Searching crystals of space group I-4m2 for a chosen minimum direct gap

So here's the problem: of 11 crystals of space group I-4m2, which one has a minimum direct gap of 0.42 eV, to within 0.09 eV? We'll compute the minimum direct gap one candidate at a time, with vdW-DF-cx in SIESTA.

For each candidate the mean atomic mass is already available, as listed below.

```
candidate  mean atomic mass (u)
AlGa2N3                   34.74
SnBN2Cl                   38.60
AlGa2As3                  65.20
Cd2HgS3                   86.93
Al3SbAs2                  58.76
AlGa2Sb3                  88.62
MgCd4Se5                  86.88
Sc2AlN3                   26.49
ZrBN2Cl                   33.10
AlIn2N3                   49.77
Cd2HgTe3                 134.70
```

We can lean on what is known for crystals of space group I-4m2. There, those with a higher mean atomic mass have mostly shown a smaller minimum direct gap, and this guides the choice.

For the first run we take Sc2AlN3 and get 2.37 eV. Since that's too high, we look for a higher mean atomic mass. For AlGa2Sb3 the mean atomic mass is 88.62 u, and the result is 0.27 eV. Fitting a straight line through the last two results gives a mean atomic mass near 84.18 u. We pick MgCd4Se5, at 86.88 u, the nearest one left, and get 0.96 eV. We're over the target, so the next candidate should have a higher mean atomic mass. Cd2HgS3 has 86.93 u, and it comes out at 0.61 eV. So where does that leave us? Going by the results so far and the rule we used to steer the search, the crystal we want should have a mean atomic mass somewhere between 86.93 u and 88.62 u. None of the candidates we haven't tried yet falls in that window. The closest we got was AlGa2Sb3, at 0.27 eV, so after four runs this is where the search ends without a match.